Calculations with PBEsol in Quantum ESPRESSO 7.5 determine which pressure brings the longitudinal speed of sound of NaInSe2 (R-3m) to 4.07 km/s, within 0.02 km/s. Runs are possible only at the following settings: 0, 1, 2 and 4 GPa.

The search starts at 0 GPa, which gives 3.82 km/s. Because the starting setting lies at the edge of the range and its result is too low, the remaining settings all lie on one side. Of these, 1 GPa is run next and yields 3.96 km/s. A straight line through the last two runs reaches the target at about 1.8 GPa. The nearest available setting is 2 GPa, which gives 4.08 km/s. Result 4.08 km/s at 2 GPa satisfies the target. The search ends after three runs.